**A screen of crystals of four elements for a target minimum direct gap**

We searched 13 crystals of four elements for a minimum direct gap of 1.91 eV (within 0.20 eV). The minimum direct gap of each candidate was computed in turn with HSE06 in VASP 6.6.1.

Earlier calculations give the mean nearest-neighbour distance for every candidate, as summarised in the following table.

```
candidate	mean nearest-neighbour distance (Å)
CdCu2SiTe4 (Ama2)	2.59
SrGeTeO6 (P312)	1.97
Zn4SiSn3P8 (C2)	2.36
Mg2AlAgSe4 (I-42m)	2.47
ScAg2SbS4 (P2/m)	2.67
CaNbNO2 (P4mm)	2.00
Ba2ZrHfO6 (Fm-3m)	2.25
BaMg2AsP (P3m1)	2.77
InCd2CuSe4 (I-42m)	2.53
NaInCd2Se4 (I-42m)	2.64
Mg4ZnHgAs4 (P3m1)	2.67
Ga2BAs2P (Imm2)	2.18
Al3Ga2InN6 (P3m1)	1.92
```

We are guided by earlier results for crystals of four elements, in which a larger mean nearest-neighbour distance mostly came with a smaller minimum direct gap. For CaNbNO2, the first candidate, we obtain 3.43 eV. To bring the result down, we pick a crystal with a larger mean nearest-neighbour distance, namely Zn4SiSn3P8 (2.36 Å), and obtain 2.08 eV. This is close enough to 1.91 eV to satisfy the tolerance, and we take this crystal as the result.